To locate the biaxial strain in the (0001) plane at which ZrSe2 (CdI2 type) attains a density of 5.565 g/cm³ within 0.010 g/cm³, we performed PBE+D3(BJ) calculations in VASP 6.6.1 at several settings. Only the settings -1, 0, +1 and +2 % are admissible in the runs, which means that the search proceeds over these values alone.

Starting at 0 %, we obtain 5.659 g/cm³. As the current result is too high and stretching a crystal usually lowers its density, the search continues on the side this indicates, with +2 %. That run gives 5.484 g/cm³. Drawing a straight line through the two most recent results, we estimate that the target is reached near +1.1 %. We therefore run at +1 %, the closest available setting, and obtain 5.570 g/cm³. Since this falls inside the tolerance, the search ends, after three runs in total.